Which of 11 films with (110) faces has a work function of 4.381 eV, within 0.040 eV? The work function is calculated with PBEsol in VASP, one candidate at a time. Before the search, we gather the mean nearest-neighbour distance of each candidate from earlier calculations into a table.

| candidate | crystal structure | film | mean nearest-neighbour distance (Å) |
|---|---|---|---|
| AlPt(110) | CsCl type | 17.3 Å | 2.604 |
| Al(110) | fcc | 5.6 Å | 2.778 |
| Ca(110) | fcc | 13.5 Å | 3.788 |
| Hf3Nb2Ru5(110) | – | 11 Å, Nb at the surface | 2.688 |
| Al2RhIr(110) | P4/mmm | 4.2 Å | 2.561 |
| MnFe2Co(110) | P4mm | 7.9 Å | 2.371 |
| CoNiCu2(110) | Pmmm | 4.1 Å | 2.353 |
| MnCo(110) | CsCl type | 9.9 Å | 2.376 |
| Al2CoIr(110) | P4/mmm | 6.2 Å | 2.470 |
| Ga2Pb3Bi5(110) | – | 12 Å, Ga at the surface | 3.270 |
| CdCoNiGe(110) | P4mm | 4.0 Å | 2.474 |

We can be guided by a trend seen before in films with (110) faces: those with a larger mean nearest-neighbour distance mostly have a smaller work function.

We start with AlPt(110). The calculation gives 4.817 eV. We are above the target, so we move to Al(110), with a larger mean nearest-neighbour distance of 2.778 Å. Its result is 4.146 eV. From a straight line through the last two results we estimate a mean nearest-neighbour distance of 2.717 Å. The nearest candidate left is Hf3Nb2Ru5(110), with 2.688 Å, giving 4.624 eV. At this point the search stops without a match. From the results so far and the rule that guided the search, the crystal we want should have a mean nearest-neighbour distance between 2.688 Å and 2.778 Å, yet none of the untried candidates falls in that range. The closest result came from Al(110), with 4.146 eV.